A search through crystals of space group Pmm2 for a specific band gap

We have 9 crystals of space group Pmm2 and want the one whose band gap is 1.542 eV, give or take 0.070 eV. Each candidate is calculated separately with PBE in GPAW. Before these calculations, the structures had been relaxed with a different method, PBEsol. The mean atomic mass is already known for every candidate, as listed below.

```
candidate   mean atomic mass (u)
HfSnPb2O6                   80.8
Zr3HfS8                     59.1
ZrW3Si4                     94.4
Nb3AlPtMo3                  98.6
CuAg5Bi2                   127.6
ScAl2InSb4                  87.6
CaTi2SnO6                   35.1
AgAuPt2                    173.8
ZrTiGe2O6                   38.0
```

A rule of thumb from earlier work on crystals of space group Pmm2: where the mean atomic mass is higher, the band gap is mostly smaller. This guides the choice here.

For CuAg5Bi2, the first one tried, the band gap is 0.000 eV. The result is below the target, so I moved to a crystal with a lower mean atomic mass, namely Zr3HfS8 (59.1 u). That gives 0.827 eV. To bring the value up, the next candidate needs a lower mean atomic mass. That is CaTi2SnO6, with 35.1 u, which gives 1.789 eV. A straight line through the last two results puts the target at a mean atomic mass of about 41.3 u. Of the remaining candidates, ZrTiGe2O6 comes nearest (38.0 u), and it gives 1.503 eV. So this crystal is the one, found after four runs.